# Which of the crystals that contain tantalum has the wanted density

We searched 11 crystals that contain tantalum for one with a density of 14.014 g/cm³, within 0.200 g/cm³, computing the density of each candidate in turn with PW91 in Quantum ESPRESSO. The table gives the known mean atomic mass of every candidate.

| candidate | structure | mean atomic mass (u) |
|---|---|---|
| ScTaS2 | P-6m2 | 73 |
| TaAs | P-62m | 128 |
| TaSi2 | I4/mmm | 79 |
| Ta2Si3Ge | Amm2 | 86 |
| TaNbMo | P3m1 | 123 |
| Ta3Al5 | Pmmm | 85 |
| TaWMo | P3m1 | 154 |
| TaP | WC type | 106 |
| ZrTaC2 | P-6m2 | 74 |
| TaN | P-62m | 97 |
| Ta2VC3 | Immm | 75 |

Among crystals that contain tantalum, a higher mean atomic mass has mostly gone with a higher density in earlier results, and this guides which candidate to try. The first candidate is Ta2VC3, whose density comes out as 11.735 g/cm³. Since the result is too low, we chose TaN, whose mean atomic mass is higher at 97 u, and obtained 14.056 g/cm³. With this the target of 14.014 g/cm³ is met within the tolerance, and this crystal is the answer.